**Crystals of space group Cm: selection by maximum zone-centre phonon frequency without LO shift**

Candidates are drawn from 12 crystals of space group Cm, and for each in turn the maximum zone-centre phonon frequency without LO shift is calculated with SevenNet-l3i5 in SevenNet. The aim is a value of 208.9 cm⁻¹, within 20.0 cm⁻¹.

For each candidate, the volume per atom has already been calculated. The values are as follows.

| candidate | volume per atom (Å³) |
|---|---|
| AlGa3In2N6 | 12.914 |
| CrW2MoN4 | 9.838 |
| MgHfO3 | 10.956 |
| MgHg7O8 | 17.265 |
| MgPb4Te2Se3 | 30.566 |
| Cd4TeSeS2 | 29.473 |
| Mg2Cd2SeS3 | 25.626 |
| LaTi2BiO6 | 12.761 |
| Sc3Al2InN6 | 10.806 |
| ZrSnPb2O6 | 14.868 |
| Zn4Te2SeS | 25.549 |
| In5As4N | 26.102 |

Earlier results for crystals of space group Cm show that those with a larger volume per atom mostly have a lower maximum zone-centre phonon frequency without LO shift. This guides the choice of candidate.

In5As4N is taken first. Its maximum zone-centre phonon frequency without LO shift is 381.9 cm⁻¹.

The value lies above the target, so MgPb4Te2Se3, whose volume per atom of 30.566 Å³ is larger, is calculated next, giving 199.6 cm⁻¹.

As the value meets the target of 208.9 cm⁻¹ within the tolerance, the search ends with this crystal.